For Si3Ge (P-4m2), the biaxial strain in the (100) plane is varied until the mean nearest-neighbour distance lies within 0.002 Å of 2.386 Å. The mean nearest-neighbour distance at each setting is calculated with PBEsol in Quantum ESPRESSO. Runs are available only at -1, 0, +1 and +2 %.

We begin at 0 % and obtain 2.366 Å. Because stretching a crystal usually moves its atoms apart, a value that is too low calls for a move toward +1 %. That run gives 2.375 Å.

The last two results, joined by a straight line, point to about +2.2 %. We run the nearest available setting, +2 %, and obtain 2.385 Å. This is within the tolerance, and the search ends.